We determine at what pressure the lattice parameter a of BaSi (Cmcm) comes to 4.9473 Å within a tolerance of 0.0040 Å. The calculations are carried out with PBEsol in SIESTA. Runs are available at 0, 0.5, 1 and 1.5 GPa and at no other setting.

A first calculation at 1 GPa gives a value of 4.9143 Å. As the current result is too low and pressure usually shortens the lattice parameters, the search continues on the side this indicates, with 0.5 GPa. That run gives 4.9349 Å.

From a straight line through the last two points, the target should lie at about 0.20 GPa. The closest setting that can be used is 0 GPa, which yields 4.9554 Å. The search ends without a setting that satisfies the tolerance. Settings 0 GPa and 0.5 GPa are neighbours and their results enclose the target of 4.9473 Å, yet both miss it by more than allowed. Interpolating linearly between them places the target near 0.20 GPa, while the closest actual result, 4.9554 Å, belongs to 0 GPa.